Exercise: setting the volume per atom of NaGa2AgTe4 (I-4) by changing the biaxial strain in the (001) plane

We want to know at which biaxial strain in the (001) plane the volume per atom of NaGa2AgTe4 (I-4) comes to 31.57 Å³, allowing 0.02 Å³ either way. PBEsol calculations in the unnamed plane-wave code will tell us. In this exercise, calculations are limited to -2.25, -1.5, -0.75 and 0 %.

The first run, at 0 %, gives 31.68 Å³. At this point the result is too high, and stretching a crystal usually gives it more volume. The search therefore continues with -1.5 %, which yields 31.46 Å³. The linear estimate from the last two runs is about -0.75 %. Of the available settings, -0.75 % is nearest. It gives 31.58 Å³. The result is within the tolerance, and the search is finished after three runs.

For reference, the following table collects every run from this section in the order they were done.

```
strain (%)  volume per atom (Å³)
0                          31.68
-1.5                       31.46
-0.75                      31.58
```